## Search over pressure for the change in volume per atom of Rh3Mo2 (P-3m1)

Rh3Mo2 (P-3m1), change in volume per atom. Want -2.1 %, within 0.2 %. Will scan pressure. CHGNet 0.3.0 calculations in the chgnet package. We can compute at 5, 10, 15 and 20 GPa and at no other settings.

At 15 GPa the value is -5.2 %. Under the target. A second setting is needed, 10 GPa. Result is -3.7 %.

A line through the last two points hits the target near 4.7 GPa. Closest option is 5 GPa. Got -2.1 %. That is within the tolerance. We stop here.